# Finding the biaxial strain in the (0001) plane that gives TaW2MoN4 (P3m1) a wanted volume per atom

We determine the biaxial strain in the (0001) plane for which the volume per atom of TaW2MoN4 (P3m1) equals 11.7 Å³ within 0.1 Å³, and we do so by running PBEsol calculations in VASP. The calculations are possible at -1.2, 0, +1.2 and +2.4 % and at no other setting.

The search starts at 0 %, where the result is 11.9 Å³.

The current value is too high, and stretching a crystal usually gives it more volume. The next setting is therefore -1.2 %. It returns 11.7 Å³. This meets the target of 11.7 Å³ within the tolerance, and the search finishes after two runs.